Candidates: 8 crystals that contain cobalt. Target: a minimum direct gap of 1.425 eV, within 0.010 eV. Method r2SCAN, code GPAW 26.7.0, one candidate per run. All calculations start from structures previously relaxed with PBE. For all candidates, the mean atomic mass is known beforehand:

| candidate | mean atomic mass (u) |
|---|---|
| TaMnAlCo (F-43m) | 80 |
| LiCoO2 (R-3m) | 24 |
| Zr4Co4Sb3As (P-43m) | 87 |
| Zr4Co4BiSb3 (P-43m) | 98 |
| CdCo4HgO8 (F-43m) | 48 |
| NaLiCo2O4 (P2/m) | 26 |
| ScCoTe (half-Heusler) | 77 |
| MgCdCo4O8 (F-43m) | 36 |

The choice follows a trend seen in earlier results for crystals that contain cobalt: where the mean atomic mass is higher, the minimum direct gap is mostly smaller.

First calculated: Zr4Co4BiSb3, at 1.339 eV. The result falls short of the target. Next is a crystal with a lower mean atomic mass, Zr4Co4Sb3As (87 u), which gives 1.427 eV. This is the crystal that was looked for, after two runs.